## Density of Li2AgHF2 (P-3m1) as a function of biaxial strain in the (0001) plane

For Li2AgHF2 (P-3m1), the density is to be brought to 4.47 g/cm³, within 0.02 g/cm³, by choice of biaxial strain in the (0001) plane. Each run is a calculation with WC in SIESTA. Only the following settings are available for calculation: -3, -1.5, 0, +1.5 and +3 %.

The first run, at -3 %, gives 4.58 g/cm³.
The current result is too high. It is known that stretching a crystal usually lowers its density. The search therefore moves to 0 %, which yields 4.38 g/cm³.
A straight line through the last two runs reaches the target at about -1.3 %. The nearest available setting is -1.5 %, which gives 4.48 g/cm³.
The result lies within the tolerance, and the search stops here, after three runs.